**Which pressure gives V (bcc) the wanted Fermi velocity**

This search looks for the pressure that gives V (bcc) a Fermi velocity of 4.322 ×10⁵ m/s, within 0.010 ×10⁵ m/s. Each run is a calculation with PBEsol in Elk. The calculations could be run only at 0, 2.5, 5, 7.5 and 10 GPa.

The search begins at 0 GPa, which gives 4.102 ×10⁵ m/s. The first result, from an end of the range, was too low. All remaining settings lie on one side of it. The next choice is 2.5 GPa. That run returns 4.159 ×10⁵ m/s. By a linear estimate, the target lies near 9.6 GPa. The next run uses the closest setting, 10 GPa. It returns 4.319 ×10⁵ m/s. That is within the tolerance, so the search ends here.